At which pressure does the lattice parameter a of LaOs4Sb12 (Im-3) come to 9.373 Å, within 0.010 Å? The question is addressed by calculations with PBE, carried out in the unnamed plane-wave code. Calculations are available only at 0, 2, 4, 6 and 8 GPa, so the question can be answered only for these settings.

At 0 GPa, the initial calculation yields 9.427 Å. As the result is too high and pressure usually shortens the lattice parameters, the search moves to 2 GPa. That run gives 9.367 Å. This lies within the tolerance, and the search ends. An interpolation between the calculated points places exactly 9.373 Å at about 1.80 GPa.